At what pressure does InAuCl4 (C2/m) reach a minimum direct gap of 1.31 eV, to within 0.01 eV? Calculations with SCAN in VASP can settle this. The crystal structures were relaxed beforehand with PBE+D3(BJ), not with the method used for these values. You can't pick an arbitrary value here. Runs are possible only at 0, 0.5, 1 and 2 GPa.

A first calculation at 0 GPa comes out at 1.27 eV.
Since the opening run sat at an extreme of the available settings and fell short, there is only one direction left to go. The next choice is therefore 0.5 GPa, which gives 1.31 eV.
That meets the target within the tolerance, and the search ends here.